## The Fermi velocity of crystals that contain palladium: a screening study

We search 12 crystals that contain palladium for a crystal whose Fermi velocity is 3.96 ×10⁵ m/s to within 0.20 ×10⁵ m/s. Each candidate is calculated separately with rSCAN, using VASP. Before these calculations, all structures were relaxed with a different method, PBE.

For all candidates, the mean atomic mass is known in advance:

```json
[
  {"candidate": "Ni2PdPt", "structure": "P4mm", "mean atomic mass (u)": 104.72},
  {"candidate": "In2Pd", "structure": "R3m", "mean atomic mass (u)": 112.02},
  {"candidate": "FePd3", "structure": "I4/mmm", "mean atomic mass (u)": 93.78},
  {"candidate": "InPd", "structure": "CsCl type", "mean atomic mass (u)": 110.62},
  {"candidate": "Mn2CoPd", "structure": "P-6m2", "mean atomic mass (u)": 68.81},
  {"candidate": "FeCoPd2", "structure": "Cmmm", "mean atomic mass (u)": 81.90},
  {"candidate": "Fe2CoPd", "structure": "P-6m2", "mean atomic mass (u)": 69.26},
  {"candidate": "CaPdSO", "structure": "Pmmm", "mean atomic mass (u)": 48.64},
  {"candidate": "FePd3", "structure": "Cu3Au type", "mean atomic mass (u)": 93.78},
  {"candidate": "Ni2Pd", "structure": "Immm", "mean atomic mass (u)": 74.60},
  {"candidate": "CoNi2Pd", "structure": "P-6m2", "mean atomic mass (u)": 70.68},
  {"candidate": "CoPd", "structure": "R-3m", "mean atomic mass (u)": 82.68}
]
```

The choice is guided by earlier results for crystals that contain palladium, in which a higher mean atomic mass mostly goes with a higher Fermi velocity.

We start with In2Pd, which gives 8.05 ×10⁵ m/s.

Since the result is above the target, the next candidate should have a lower mean atomic mass. We choose FeCoPd2 (81.90 u), which gives 4.04 ×10⁵ m/s.

The result is within the tolerance, so this is the crystal we were looking for.